Matching a set mean nearest-neighbour distance within crystals of four elements

This entry identifies which of 9 crystals of four elements has a mean nearest-neighbour distance of 1.730 Å, within 0.010 Å. It calculates the mean nearest-neighbour distance for one candidate at a time with SevenNet-l3i5 in SevenNet. The candidates and their known mean atomic masses are as follows.

| candidate | structure | mean atomic mass (u) |
|---|---|---|
| La3AlGa2O9 | P-3m1 | 48.5 |
| HfTa3Se5O3 | Pmm2 | 97.0 |
| Hf2TiCN2 | P3m1 | 74.1 |
| Zn3PbTe2Se2 | Pm | 102.1 |
| NaScSn2O6 | I-42m | 40.1 |
| LuTiSi2O7 | C2/c | 35.5 |
| TaFePb2O6 | P4/mmm | 74.7 |
| Y2CdSiO6 | R-3 | 41.4 |
| SrTa2PbO6 | Fm-3m | 75.3 |

Among crystals of four elements, a higher mean atomic mass mostly goes with a larger mean nearest-neighbour distance, according to earlier results. The search uses this to choose candidates.

Starting with Y2CdSiO6, the search obtains 1.960 Å.

The value is too high, so LuTiSi2O7, with a lower mean atomic mass of 35.5 u, comes next and gives 1.726 Å.

With this match, the search concludes after two runs.